**How to set the share of O replaced by N so that Ta2O5 (Cmmm) reaches a chosen gap between filled and empty levels**

We want the share of O replaced by N at which Ta2O5 (Cmmm) has a gap between filled and empty levels of 0.20 eV, give or take 0.10 eV. The runs below use PBE in VASP. For this one, runs can be done at 0, 5, 10 and 20 % and nowhere in between.

The run at 0 % is the starting point, and it yields 2.16 eV. Too high on the first try, and that try was already at one end of the range. So the remaining candidates all lie on one side, and the next run uses 10 %, giving 0.93 eV. From the last two results, a straight line hits the target at roughly 15.9 %. The nearest setting, 20 %, gives 0.22 eV. That is within the tolerance, so the search stops here.

Below is a summary of every calculation mentioned above, listed in the order it was done.

| share replaced (%) | gap between filled and empty levels (eV) |
|---|---|
| 0 | 2.16 |
| 10 | 0.93 |
| 20 | 0.22 |